Search among crystals that contain sodium for a specified formation energy

The task is to find, among 9 crystals that contain sodium, one whose formation energy equals -2.5127 eV/atom within 0.0900 eV/atom. Each candidate is calculated in turn with VASP at the PBEsol level. In the following table, the mean nearest-neighbour distance known from earlier calculations is shown for each candidate.

| candidate | mean nearest-neighbour distance (Å) |
|---|---|
| NaAlS2 (I4_1/amd) | 2.3689 |
| Na2MnF6 (Fm-3m) | 2.0054 |
| NaHg3 (Cu3Au type) | 3.2038 |
| BaNa6As (R-3m) | 3.1794 |
| BaNaTi2O6 (P4/mmm) | 2.1211 |
| NaLiTa2Se6 (R32) | 2.5572 |
| NaGa2TlTe4 (I422) | 2.8372 |
| Na3I2Cl (C2/c) | 2.9670 |
| NaCaI3 (Pnma) | 3.0679 |

Earlier results for crystals that contain sodium show that a larger mean nearest-neighbour distance mostly goes with a higher formation energy. This is used to guide the choice of candidates.

The first candidate is NaLiTa2Se6, and its formation energy comes out as -0.6961 eV/atom. The value exceeds the target. Next, Na2MnF6 is chosen for its smaller mean nearest-neighbour distance (2.0054 Å), and -2.5691 eV/atom is obtained. This crystal is accordingly taken as the one that was looked for, and no further crystals are examined.